### Finding a wanted maximum zone-centre phonon frequency without LO shift among crystals of space group R3

I sought, among 15 crystals of space group R3, a crystal with a maximum zone-centre phonon frequency without LO shift of 333 cm⁻¹ within 20 cm⁻¹. The maximum zone-centre phonon frequency without LO shift was computed with PET-OMat-S in UPET 0.3.1, one candidate at a time. From earlier calculations, the volume per atom of each candidate is already known. I list these values in the following table.

| candidate | volume per atom (Å³) |
|---|---|
| Ti2FeRuO6 | 10.61 |
| Sc2TiBiO6 | 12.73 |
| Co3NiSi3Ge | 11.37 |
| FeCu3Si4 | 12.44 |
| ScAl2BiO6 | 10.70 |
| InAu4Sb | 20.81 |
| TiRu2BiO6 | 12.03 |
| Fe3RuSi4 | 11.62 |
| HfTi2MnO6 | 11.49 |
| V3NiSi4 | 12.91 |
| Pd4Si3Ge | 14.99 |
| Al4Pt3Ir | 14.66 |
| Cr2BiAsO6 | 12.62 |
| FeCo3Si3Ge | 11.28 |
| MgCu2WO6 | 10.89 |

My choice is guided by earlier results for crystals of space group R3, in which those with a larger volume per atom mostly show a lower maximum zone-centre phonon frequency without LO shift.

The search starts with Ti2FeRuO6. Its maximum zone-centre phonon frequency without LO shift is 632 cm⁻¹. Too high. The next choice is therefore Pd4Si3Ge, with a larger volume per atom of 14.99 Å³. Its result is 256 cm⁻¹. A linear estimate from the last two results places the target near a volume per atom of 14.09 Å³. The closest remaining candidate is Al4Pt3Ir (14.66 Å³), which gives 352 cm⁻¹. That matches the target of 333 cm⁻¹, and the search among the crystals is complete.